Target: a formation energy of −0.156 eV/atom, within 0.030 eV/atom. Candidates: 8 crystals of space group R-3m that contain nitrogen. Each is calculated with SCAN+rVV10 in VASP, one at a time. The table below lists the volume per atom of each candidate from earlier calculations.

| candidate | volume per atom (Å³) |
|---|---|
| MgCN2 | 10.64 |
| BaCN2 | 20.13 |
| Zr2Hf2C3N | 12.41 |
| ZnCN2 | 10.43 |
| Zr2Mo2C3N | 11.45 |
| Al6C3N2 | 11.10 |
| Zr2V2C3N | 10.76 |
| Zr2Ti2C3N | 11.38 |

Earlier results for crystals of space group R-3m that contain nitrogen show that those with a larger volume per atom mostly have a lower formation energy. This guides the choice.

1. First candidate: Zr2Hf2C3N. Result: −1.362 eV/atom.
2. This is too low. A crystal with a smaller volume per atom is next: ZnCN2, with 10.43 Å³. It gives −0.154 eV/atom.

This meets the target of −0.156 eV/atom. The search ends here.